We look for the shear strain between [11-20] and [1-100] at which SiGe (P6_3mc) has a mean nearest-neighbour distance of 2.4135 Å. A result within 0.0006 Å of this counts as a match. All runs use PET-OMat-S in UPET 0.3.1. Only the following settings are open to us for calculations: 0, +1.5, +3 and +4.5 %. Any answer must come from one of these.

To start, we run the calculation at 0 %. It gives 2.4175 Å. A value that is too high at an extreme setting narrows the search a good deal: only the settings on one side are left. Following this, we move on to +3 %. The calculation gives 2.4096 Å. A linear estimate from the last two runs puts the target at about +1.5 %. The nearest setting we can use is +1.5 %, which gives 2.4134 Å. This is within the tolerance, so we stop. In total the search needed three runs.